Which of 9 crystals of three elements has a density of 6.69 g/cm³, within 0.20 g/cm³? The density is calculated for one candidate at a time with PET-OMat-S in UPET 0.3.1.

The mean atomic mass of each candidate is already known:

| candidate | mean atomic mass (u) |
|---|---|
| GeSnSe2 (Pm) | 87.3 |
| Ba4Si7Ge (C2) | 68.2 |
| LaGaSb2 (C222_1) | 113.0 |
| Mg4CdTe5 (R3m) | 84.8 |
| Na3LiCl4 (Pm-3m) | 27.2 |
| Cd5Te4Se (C2/m) | 115.1 |
| NiCuTe2 (R-3m) | 94.4 |
| Ca2SeS (R-3m) | 47.8 |
| MnPd2Ge (Heusler) | 85.1 |

The choice follows a trend from earlier results for crystals of three elements: where the mean atomic mass is higher, the density is mostly higher as well. The search starts with Ba4Si7Ge, which yields 4.33 g/cm³. This is too low, so the next candidate has a higher mean atomic mass: GeSnSe2, at 87.3 u. It gives 5.45 g/cm³. A straight line through the last two results puts the target at a mean atomic mass of about 108.4 u. Of the remaining candidates, LaGaSb2 comes nearest (113.0 u) and gives 6.66 g/cm³. That matches the target of 6.69 g/cm³, and the search among the crystals stops here.